At which pressure does the lattice parameter c of Ba2ZrTiO6 (Pmm2) come to 4.1071 Å, within 0.0070 Å? Calculations with PBE in the unnamed plane-wave code give the answer. Calculations are available only at the following settings: 0, 3, 6, 9 and 12 GPa.

A first calculation at 0 GPa yields 4.2179 Å.

At this point the result is too high. It is known that pressure usually shortens the lattice parameters. The search therefore continues with 3 GPa, and the value becomes 4.1753 Å.

A straight line through the two latest points meets the target at roughly 7.8 GPa, so the next run is at the nearest available setting, 9 GPa. It yields 4.1075 Å.

This is within the tolerance, so the search stops here.